## Biaxial strain in the (0001) plane needed for a chosen maximum zone-centre phonon frequency without LO shift in AlP (NiAs type)

The aim here is to find the biaxial strain in the (0001) plane at which AlP (NiAs type) has a maximum zone-centre phonon frequency without LO shift of 432 cm⁻¹, to within 1 cm⁻¹. The runs were done with PBEsol in the unnamed code. Bear in mind that we can only look at -0.5, 0, +0.5 and +1 %, since those are the settings for which runs can be done here.

The search begins at -0.5 %, which gives 426 cm⁻¹. The first run sat at one end of the available settings and its value came out too low. That leaves only the settings on one side, so the next run uses 0 %, which gives 432 cm⁻¹. At 0 % the result is 432 cm⁻¹, close enough to 432 cm⁻¹. The search took two runs.